The question is at which biaxial strain in the (0001) plane the minimum direct gap of ZnSiO3 (R32) reaches 5.756 eV, within 0.010 eV. We answer it with HSE06@PBE calculations in GPAW. The crystal structures were relaxed beforehand with PBEsol, a different method from the one used here. The available runs are at -1.5, -1, -0.5 and 0 % only.

Run one, at -1 %: 5.841 eV. This is above the target, and one run is not enough to know which way to move. At 0 % the result is 5.718 eV. Fit a straight line to the last two results and the target lands at roughly -0.31 %. At -0.5 %, the nearest setting, we get 5.781 eV. The two neighbouring settings -0.5 % and 0 % give results on either side of 5.756 eV, and both are outside the tolerance. -0.5 % is the nearer of the two, with 5.781 eV. If we connect the two results with a straight line, it meets 5.756 eV at about -0.30 %.